The question addressed here is at which biaxial strain in the (001) plane the minimum direct gap of Cs2Ge2I3Br3 (Cm) comes to 0.543 eV within 0.020 eV. Calculations with GLLB-SC in GPAW provide the answer. Before these calculations, the structures had been relaxed using PBEsol. Runs can be carried out at -3.6, -2.4, -1.2 and 0 %, and at no other setting.

A first calculation at 0 % yields 0.924 eV. The value from the first run, made at the end of the available range, is too high. The search accordingly moves to the settings that remain on one side, beginning with -2.4 %, which gives 0.556 eV. This value lies within the tolerance of the target, so the search stops here.